### Search of films that contain indium for a wanted ionisation energy

For 11 films that contain indium, the aim was to find one with an ionisation energy of 5.0 eV, within 0.1 eV. The ionisation energy was obtained one candidate at a time, with PBE in SIESTA 5.4.2. The crystal structures had been relaxed with LDA before these calculations were made. For each candidate the band gap was known beforehand from earlier calculations, as shown in the following table.

| candidate | crystal structure | film | band gap (eV) |
|---|---|---|---|
| ScInN2(110) | P4/mmm | 9.0 Å | 0.26 |
| InP(10-10) | wurtzite | 10.7 Å | 1.29 |
| Sc2InN3(11-20) | P3m1 | 6.9 Å | 1.41 |
| AlInSbAs(11-20) | P3m1 | 8.5 Å | 1.09 |
| ScInCdO4(11-20) | R3m | 6.8 Å | 1.74 |
| InAs(11-20) | wurtzite | 4.3 Å | 1.85 |
| Al4InSbAs4(010) | Imm2 | 8.2 Å | 0.85 |
| AlIn4As2P3(11-20) | R3m | 4.1 Å | 1.84 |
| InGaZnO4(11-20) | R3m | 8.2 Å | 1.62 |
| Sc2AlIn3N6(010) | C2/m | 9.5 Å | 0.69 |
| In5SbAs2P2(100) | I-4m2 | 8.6 Å | 0.91 |

Among films that contain indium, earlier results indicate that the ionisation energy is mostly higher where the band gap is larger. This served as a guide in the search.

First, ScInCdO4(11-20) was calculated, with a result of 5.3 eV.

To bring the result down, InGaZnO4(11-20) was taken next, as its band gap of 1.62 eV is smaller. It gave 5.9 eV.

The rule of thumb did not hold for InGaZnO4(11-20): its result lies further from the target. So more than the band gap counts, and further candidates were calculated. To bring the result down, In5SbAs2P2(100) was taken next, as its band gap of 0.91 eV is smaller. It gave 4.6 eV.

A straight line through the last two results puts the target at a band gap of about 1.13 eV. Of the candidates left, AlInSbAs(11-20) comes nearest (1.09 eV), and it gave 4.8 eV.

By a linear estimate through the last two results, the target lies at a band gap of about 1.27 eV. Among the remaining candidates, InP(10-10) is closest, at 1.29 eV, and gave 5.0 eV.

This agrees with the target of 5.0 eV within the tolerance, and the search was concluded with this crystal. In total, five runs were made.